Calculations with PBEsol, performed in VASP, are used to determine the strain along [010] under uniaxial stress at which VPb2SbO6 (Amm2) attains a density of 8.843 g/cm³, within 0.007 g/cm³. No settings other than -1, 0, +1 and +2 % are accessible to calculation.

At 0 %, the first run yields 8.799 g/cm³.

At this stage the result was too low. It is known that stretching a crystal usually lowers its density. Accordingly, the search moved to -1 %, where the calculated value was 8.841 g/cm³. This satisfies the tolerance. In total the search comprised two runs.